# Selection among crystals of space group Imma by volume per atom

Among 15 crystals of space group Imma, one with a volume per atom of 23.0 Å³ to within 0.9 Å³ is sought. Candidates are calculated one after another, using PBE in VASP. The table below gives the known mean atomic mass of every candidate.

```
candidate,mean atomic mass (u)
LaNi3B,65
AgBiI4,137
MnB8C6,14
ZrHfS3O,64
HfTaW,181
YZnSn,91
Y2ZrHfO7,51
MnAlInCo,64
WMo,140
SrNbO3,46
MnB12C2,14
BaSrCl2F2,56
Pb2SeS,131
YCo3Si2,54
TaWC2,97
```

The selection relies on a trend seen in earlier results for crystals of space group Imma: a higher mean atomic mass mostly accompanies a larger volume per atom.

The first calculation, for MnB12C2, gives 7.3 Å³. The result is too low. The next candidate therefore has a higher mean atomic mass: YZnSn, at 91 u, which gives 22.5 Å³. This lies within the tolerance, which identifies this crystal as the one sought.